# Looking through crystals that contain titanium for a crystal with a given formation energy

This search asks which of 10 crystals that contain titanium reaches a formation energy of -0.2955 eV/atom, within 0.0500 eV/atom. The formation energy is computed for a single candidate at each step, with r2SCAN in GPAW. Earlier calculations give the mean nearest-neighbour distance of each candidate, listed below.

| candidate | mean nearest-neighbour distance (Å) |
|---|---|
| TiAlN2 (P4/nmm) | 2.025 |
| TiCoSi (half-Heusler) | 2.401 |
| ZrTiMo2Si4 (Pmm2) | 2.574 |
| TiS2 (Fd-3m) | 2.428 |
| TiNbAl6 (C2/m) | 2.702 |
| TiAl3Co3Mo (R-3m) | 2.619 |
| TiTaCu6 (Pmm2) | 2.530 |
| Ti3Pt3Si2Ge (P-62m) | 2.505 |
| Ti3NiSi4 (Pm) | 2.422 |
| TiMoSi3Ge (Amm2) | 2.632 |

We let earlier results for crystals that contain titanium guide the choice. In those, the ones with a larger mean nearest-neighbour distance mostly have a higher formation energy.

1. The search begins with TiCoSi, which gives -0.5390 eV/atom.
2. We need to go up, so we try a larger mean nearest-neighbour distance: Ti3Pt3Si2Ge at 2.505 Å, which gives -0.9392 eV/atom.
3. Against expectation, Ti3Pt3Si2Ge ends up further from the target. The mean nearest-neighbour distance is only part of the picture, and the search continues. Since the result is below the target, we pick a crystal with a larger mean nearest-neighbour distance, namely TiMoSi3Ge (2.632 Å). It gives -0.3239 eV/atom.

TiMoSi3Ge gives -0.3239 eV/atom, which meets the target of -0.2955 eV/atom. We needed three runs to get there.